Target: a work function of 4.0 eV, within 0.1 eV. The candidates are 11 films with (11-20) faces that contain bismuth. Their work function is calculated one by one with PBEsol in VASP 6.6.1. Each candidate already has a calculated mean nearest-neighbour distance. The values are as follows.

<table>
<tr><th>candidate</th><th>crystal structure</th><th>film</th><th>mean nearest-neighbour distance (Å)</th></tr>
<tr><td>NiPdBi2(11-20)</td><td>P-3m1</td><td>6.3 Å</td><td>2.6585</td></tr>
<tr><td>PdPtBiSb(11-20)</td><td>P3m1</td><td>6.3 Å</td><td>2.6757</td></tr>
<tr><td>BiSb3(11-20)</td><td>R3m</td><td>4.4 Å</td><td>2.9121</td></tr>
<tr><td>Mg4GaBi(11-20)</td><td>R-3m</td><td>9.3 Å</td><td>2.7277</td></tr>
<tr><td>La2BiSb(11-20)</td><td>R-3m</td><td>9.2 Å</td><td>3.1505</td></tr>
<tr><td>Bi(11-20)</td><td>R-3m</td><td>9.1 Å</td><td>3.0268</td></tr>
<tr><td>Ga2AuBi3(11-20)</td><td>P6/mmm</td><td>5.4 Å</td><td>2.7945</td></tr>
<tr><td>InAu2SnBi2(11-20)</td><td>R3m</td><td>9.4 Å</td><td>2.8642</td></tr>
<tr><td>CdSnBiSb(11-20)</td><td>R3m</td><td>7.0 Å</td><td>2.8159</td></tr>
<tr><td>ZnSiBiAs(11-20)</td><td>R3m</td><td>6.2 Å</td><td>2.4413</td></tr>
<tr><td>AuSnBi(11-20)</td><td>P3m1</td><td>8.4 Å</td><td>2.7815</td></tr>
</table>

Earlier results cover films with (11-20) faces that contain bismuth. In them, a smaller work function usually accompanies a larger mean nearest-neighbour distance. That trend guides which candidate comes next. A first calculation for CdSnBiSb(11-20) gives 4.6 eV. Too high. The next pick is La2BiSb(11-20), whose mean nearest-neighbour distance is larger, at 3.1505 Å. The result is 3.5 eV. A straight line through the last two results puts the target at a mean nearest-neighbour distance of about 2.9984 Å. Of the remaining candidates, Bi(11-20) comes nearest, at 3.0268 Å. It gives 4.0 eV. It matches the target of 4.0 eV. The search stops after three runs.